## Target lattice parameter c of AsP (P2_1): search over share of As replaced by Sb

The lattice parameter c of AsP (P2_1) is to reach 5.8602 Å, within 0.0200 Å, by choice of the share of As replaced by Sb. Runs use PBE+D3(BJ) in VASP. The available settings are limited to 0, 25, 50, 75 and 100 %.

At 0 % the result is 5.5659 Å.

Because the first run, at the end of the range, already came out too low, the search moves to the remaining side and continues with 50 %: 5.7611 Å.

By a straight line through the last two runs, the target lies near 75 %. At 75 %, the nearest available setting, the result is 5.8540 Å.

This is within the tolerance. The search is complete after three runs.